Sought: a crystal among 8 crystals of space group P31m with an estimated Vickers hardness of 6.4 GPa, to within 0.3 GPa. Calculations use PBE in VASP 6.6.1, one candidate after another. Earlier calculations supply the mean nearest-neighbour distance for all candidates, which are listed here.

```
candidate,mean nearest-neighbour distance (Å)
Al3Ga3Sb3AsP2,2.4846
B6Sb3As2P,2.0836
Ga6PN5,2.0061
Al6As3PN2,2.1386
Al3Ga2InSb6,2.7054
Al3Ga3Sb3As2P,2.5017
AlGa2In3N6,1.9862
Al6As3P2N,2.2147
```

Among crystals of space group P31m, a larger mean nearest-neighbour distance mostly goes with a lower estimated Vickers hardness, according to earlier results. The choice of candidate follows this. Calculated first, Al3Ga2InSb6 gives an estimated Vickers hardness of 4.0 GPa. That is too low, so a crystal with a smaller mean nearest-neighbour distance comes next: Al3Ga3Sb3As2P, with 2.5017 Å. It gives 5.2 GPa. Linear estimate from the last two results: a mean nearest-neighbour distance of about 2.2980 Å. The closest remaining candidate is Al6As3P2N, at 2.2147 Å, giving 7.0 GPa. Too high, so the search moves to a larger mean nearest-neighbour distance. Al3Ga3Sb3AsP2, at 2.4846 Å, gives 5.3 GPa. No untried candidate has a mean nearest-neighbour distance between 2.2147 Å and 2.4846 Å, which is where the results so far and the search rule put the wanted crystal. The search therefore stops. Its closest result was 7.0 GPa, for Al6As3P2N.